The question is which of 9 crystals of space group R32 that contain oxygen has a minimum direct gap of 2.315 eV, within 0.090 eV. The minimum direct gap is calculated one candidate at a time with LDA in the unnamed code.

The table below gives the volume per atom of each candidate, taken from earlier calculations.

| candidate | volume per atom (Å³) |
|---|---|
| BaZrAl2O6 | 10.4 |
| MgAl2SnO6 | 9.3 |
| MgHfAl2O6 | 9.1 |
| SrSc2TiO6 | 12.0 |
| SrSc2ZrO6 | 12.1 |
| SrSc2SnO6 | 12.3 |
| BaTiAl2O6 | 10.3 |
| MgZrAl2O6 | 9.1 |
| BaHfAl2O6 | 10.4 |

Within crystals of space group R32 that contain oxygen, the volumes per atom and minimum direct gaps from earlier results mostly move in opposite directions. A larger volume per atom thus points to a smaller minimum direct gap. This guides which candidate is tried next.

The search begins with BaHfAl2O6, which gives a minimum direct gap of 3.269 eV. The target is lower than this result. A candidate with a larger volume per atom is therefore chosen. SrSc2TiO6, at 12.0 Å³, gives 2.334 eV. This crystal fulfils the target of 2.315 eV. The search is complete.